At which pressure does Si3Ge (P3m1) reach a lattice parameter c of 18.89 Å, within 0.02 Å? PBEsol calculations in VASP 6.6.1 answer this. The available settings are 0, 2, 4 and 8 GPa, and no others.

A first run at 0 GPa yields 19.15 Å. The current value is too high. As pressure usually shortens the lattice parameters, 4 GPa is the setting to try next. It gives 18.89 Å. This lies within the tolerance. Done after two runs.